Searching crystals that contain indium for a target longitudinal speed of sound

Which of 9 crystals that contain indium has a longitudinal speed of sound of 7.331 km/s, to within 0.100 km/s? The longitudinal speed of sound is calculated for one candidate at a time, with LAK in VASP.

Each candidate is listed below together with its mean atomic mass, which is known in advance.

\begin{tabular}{lr}
\hline
candidate & mean atomic mass (u) \\
\hline
ScInN2 (P4/mmm) & 46.95 \\
InN (rock salt) & 64.41 \\
InAs (zinc blende) & 94.87 \\
InP (wurtzite) & 72.90 \\
Al2InAsP2 (P3m1) & 50.94 \\
Sc3InN4 (Pm-3m) & 38.21 \\
ScIn3N4 (Pm-3m) & 55.68 \\
InP (zinc blende) & 72.90 \\
AlInAs2 (P-4m2) & 72.91 \\
\hline
\end{tabular}

Previous work on crystals that contain indium shows that a higher mean atomic mass mostly comes with a lower longitudinal speed of sound, which gives us a sensible order in which to try the candidates.

1. The first candidate is AlInAs2, whose longitudinal speed of sound comes out at 4.972 km/s.
2. Since the value is too low, we try ScInN2, whose mean atomic mass is lower at 46.95 u. The result is 7.380 km/s.

That is within the tolerance, so the search ends here after two runs.